Using r2SCAN in VASP, we search 10 films with (100) faces for one with an ionisation energy of 5.366 eV, allowing a deviation of 0.040 eV. Candidates are calculated one at a time.

The table below collects the band gap of the candidates, taken from earlier calculations.

| candidate | crystal structure | film | band gap (eV) |
|---|---|---|---|
| KHF2(100) | I4/mcm | 11.2 Å | 7.8 |
| LaBC(100) | I4mm | 9.9 Å | 0.7 |
| Mg2Ge3O8(100) | C2/m | 14.6 Å | 3.9 |
| AlInP2(100) | Pmn2_1 | 4.0 Å | 2.4 |
| ZnCdTe2(100) | Pmn2_1 | 9.0 Å | 2.3 |
| KAgSb2S4(100) | C2 | 13.6 Å | 1.7 |
| Ga5As4P(100) | Imm2 | 7.9 Å | 1.4 |
| GaTlTe2(100) | I4/mcm | 4.2 Å | 1.1 |
| MgHg2Te3(100) | I-4m2 | 6.9 Å | 1.3 |
| Ge(100) | P4_32_12 | 5.9 Å, H-capped | 1.6 |

We can narrow the search with a trend seen in earlier results for films with (100) faces: those with a larger band gap mostly also have a higher ionisation energy.

The search starts with AlInP2(100), which gives 6.011 eV.

Since the result is above the target, we look for a smaller band gap. Ge(100), at 1.6 eV, gives 5.352 eV.

Ge(100) gives 5.352 eV, close enough to 5.366 eV, and the search is complete.